I looked for the share of Cd replaced by Zn at which the lattice parameter c of Cd2SeS (P-4m2) hits 6.06 Å (tolerance 0.02 Å), using PBE in VASP. Runs are only available at 0, 25, 50, 75 and 100 %.

First run at 100 %, result 5.59 Å.
75 % comes next, because the first run sat at the limit of the settings and fell short, leaving only one side. It gives 5.69 Å.
That moved the right way but too little. At 50 % I get 5.77 Å.
Not far enough yet. Going further, to 25 %, gives 5.93 Å.
The last two runs, joined by a straight line, put the target near 5 %. The closest available, 0 %, gives 6.07 Å.
This is within the tolerance, and the search is done.